**Finding the pressure that gives Sc2TaNbN4 (P3m1) the wanted density**

The question here is at which pressure the density of Sc2TaNbN4 (P3m1) reaches 8.17 g/cm³, within 0.01 g/cm³. I answer it with calculations using PBE in VASP. The calculations can be set up at 0, 2.5, 5, 7.5 and 10 GPa, and at no other settings.

The first run, at 5 GPa, gives 8.10 g/cm³.

So far the result is too low. It is known that pressure raises the density. That points to 7.5 GPa as the next setting, and it gives 8.17 g/cm³.

With this result inside the tolerance, the search is complete after two runs.